Finding the biaxial strain in the (001) plane at which BaSrZrTiO6 (F-43m) reaches a set mean nearest-neighbour distance

Using rigid-ion Morse in LAMMPS, runs at several settings of biaxial strain in the (001) plane are made until the mean nearest-neighbour distance of BaSrZrTiO6 (F-43m) lies within 0.001 Å of 2.166 Å. At settings other than -2, -1, 0, +1 and +2 %, no runs are possible.

Run one is made at 0 % and gives 2.164 Å. Next step: +1 %, chosen because the value is too low and stretching a crystal usually moves its atoms apart. This run gives 2.167 Å. The search therefore ends here, after two runs, with a result close enough to 2.166 Å.